Using PBE+D3(BJ) in VASP, we looked for the number of layers at which the mean nearest-neighbour distance of InSb (P4/nmm) comes to 2.9728 Å, allowing a deviation of 0.0010 Å. Calculations are available only at 1, 2, 3 and 4 layers, so the answer is limited to these settings.

A first calculation at 3 layers yields 2.9907 Å. The value is above the target, but a single run gives no direction, so we tried 2 layers next and obtained 2.9731 Å. The result falls within the tolerance, so no further runs are needed. In total the search took two runs.